### Share of Cd replaced by Mg required for a given density of CdF2 (fluorite)

For CdF2 (fluorite), the share of Cd replaced by Mg is sought at which the density equals 5.053 g/cm³ within 0.100 g/cm³. All runs use CHGNet 0.3.0 in the chgnet package. Of all possible settings, only 0, 25, 50, 75 and 100 % are covered by calculations.

The first run, at 50 %, gives 4.813 g/cm³. The result falls short of the target. To find the direction, a second run follows at 0 % and yields 6.023 g/cm³. The target now lies between the results at 0 % and 50 %, so the next run is at 25 %, between them. It gives 5.425 g/cm³. Settings 25 % and 50 % sit next to each other, and their results enclose 5.053 g/cm³ without either falling within the tolerance. Closest is 50 %, giving 4.813 g/cm³. A linear estimate puts the target at about 40 %.